This section finds the biaxial strain in the (0001) plane at which Ti2TaAlC2 (P6_3/mmc) has a volume per atom of 12.13 Å³, within 0.03 Å³. The runs use PBEsol in GPAW 26.7.0. Runs are available only at -3.6, -2.4, -1.2 and 0 %.

The first run, at 0 %, gives 12.76 Å³. So far the value is too high. It is known that stretching a crystal usually gives it more volume. The search therefore moves to -1.2 %, which gives 12.56 Å³. A straight line through the last two runs reaches the target at about -3.8 %. The nearest setting available is -3.6 %. It gives 12.15 Å³. With this, the target is reached. Three runs were needed in total.